Matching a set elastic constant C44: survey of crystals of space group R3m that contain antimony

We require a crystal, from 11 crystals of space group R3m that contain antimony, whose elastic constant C44 is 35.47 GPa (tolerance 1.00 GPa). Each candidate is calculated in turn with UPET at the PET-OMat-S level.

Values of mean nearest-neighbour distance from earlier calculations are available for all candidates and are given here.

\begin{tabular}{lr}
\hline
candidate & mean nearest-neighbour distance (Å) \\
\hline
Ga3In2Sb5 & 2.7281 \\
Mn2CoAuSb2 & 2.5486 \\
NaSbSeS & 2.8554 \\
Al5In2Sb2As5 & 2.5255 \\
In3Au2Sb & 2.9010 \\
GaInBiSb & 2.8053 \\
In5Sb4P & 2.7818 \\
AlBSb2 & 2.4089 \\
Mn2CoAgSb2 & 2.5459 \\
Mn2CoCuSb2 & 2.5323 \\
Al7Sb2As2P3 & 2.4614 \\
\hline
\end{tabular}

Past results for crystals of space group R3m that contain antimony suggest that a larger mean nearest-neighbour distance mostly means a lower elastic constant C44, and this is used to guide the search.

The first calculation, for In3Au2Sb, yields 8.18 GPa.

The value falls short of the target. We therefore moved to Mn2CoCuSb2, whose mean nearest-neighbour distance is smaller at 2.5323 Å, and obtained 46.88 GPa.

Since the value is too high, the search moves to a larger mean nearest-neighbour distance and takes Ga3In2Sb5 (2.7281 Å), which yields 19.56 GPa.

This is below the target, so a crystal with a smaller mean nearest-neighbour distance was chosen next: Mn2CoAgSb2, whose mean nearest-neighbour distance is 2.5459 Å. It gives 36.14 GPa.

That matches the target of 35.47 GPa, so this is the crystal being looked for.